# Tuning the in-plane stress of GaCu6Bi (P-6m2) by biaxial strain in the (0001) plane

Task: find the biaxial strain in the (0001) plane at which GaCu6Bi (P-6m2) has an in-plane stress of -1.0 GPa ± 0.1 GPa, using PET-OMat-S in UPET. The available settings are -1, -0.5, +0.5 and +1 %, and no others.

The first run, at +0.5 %, gives 0.5 GPa.

So far the result is too high, and more stretching needs more tensile stress. The search therefore moves to -1 % and obtains -1.0 GPa. The result is close enough to -1.0 GPa, and the search ends here.